Among 13 crystals of three elements, the search is for one with a Debye temperature of 356.0 K within 20.0 K, using r2SCAN+D3(BJ) calculations in VASP 6.6.1, one candidate at a time.

Already known for all candidates, the mean atomic mass is listed below.

```
candidate         structure  mean atomic mass (u)
Mg4Te3Se               Pmm2                 69.87
InBN2                 P-4m2                 38.41
CaSnO3     cubic perovskite                 41.36
Al3Sb2P                Imm2                 59.24
CdSnAs2                R-3m                 95.24
Al4Sb3As              P-43m                 68.52
MgGeAs2               I-42d                 61.69
Si2GeC                I-42d                 35.20
Rb2GeF6               P-3m1                 39.73
Al4Sb3P               P-43m                 63.02
Cd2TeS                P-4m2                 96.12
In3As2P                Imm2                 87.55
CdHgS2                P-4m2                 94.28
```

Guiding the choice is a trend seen in earlier results for crystals of three elements, where a higher mean atomic mass mostly goes with a lower Debye temperature.

The search opens with CdSnAs2, which gives 251.4 K. The value lies below the target, so the search turns to a lower mean atomic mass and takes In3As2P, at 87.55 u. This gives 265.5 K. Linear estimation from the last two results suggests a mean atomic mass of about 38.19 u. With 38.41 u, InBN2 is the nearest candidate left. It yields 654.8 K. A straight line through the last two results puts the target at a mean atomic mass of about 76.13 u. Of those left, Mg4Te3Se comes nearest (69.87 u), and it gives 209.9 K. The last two results, joined by a straight line, point to a mean atomic mass near 59.54 u. Next is Al3Sb2P, whose mean atomic mass of 59.24 u is closest, and it gives 353.6 K. Here the search stops, since this crystal meets the target within the tolerance.